We search 14 crystals that contain tin for an effective hole mass of 0.572 mₑ, within 0.040 mₑ, calculating one candidate after another with r2SCAN as implemented in the unnamed plane-wave code. The structures used here come from a prior relaxation with rVV10.

From earlier calculations, we have the following values of band gap for the candidates.

| candidate | band gap (eV) |
|---|---|
| ZnSn3O4 (P4mm) | 1.5 |
| GeSnS2 (Pmc2_1) | 1.3 |
| Ge3SnTeSe3 (Pm) | 0.9 |
| GeSnS2 (Pmn2_1) | 1.1 |
| Sn2S3 (Pnma) | 0.7 |
| GeSnF4 (P2_1) | 4.1 |
| Ge4SnTe4S (R3m) | 0.8 |
| GeSn3O4 (P4mm) | 0.9 |
| ZrSn3Se8 (P-3m1) | 0.6 |
| Ge3SnSe2S2 (Pm) | 1.2 |
| Ge7SnSe7S (Pm) | 0.9 |
| HfGe3Sn2O9 (P4mm) | 1.8 |
| Ge6Sn2TeSe6S (Cm) | 1.0 |
| MgSn3O4 (P4mm) | 1.5 |

Earlier results for crystals that contain tin show that those with a larger band gap mostly have a larger effective hole mass, which helps guide the choice here.

Starting with Ge3SnTeSe3, the calculation gives 0.396 mₑ.

Too low, so a larger band gap is called for. The next choice is GeSnS2 (Pmn2_1), at 1.1 eV, and it yields 0.368 mₑ.

Against the rule of thumb, the result for GeSnS2 (Pmn2_1) moved away from the target, so the band gap is clearly not all that counts. The search continues. With the result below the target, we try GeSnS2 (Pmc2_1), whose band gap of 1.3 eV is larger. Its result is 0.590 mₑ.

This is the crystal we were looking for, so the search stops here.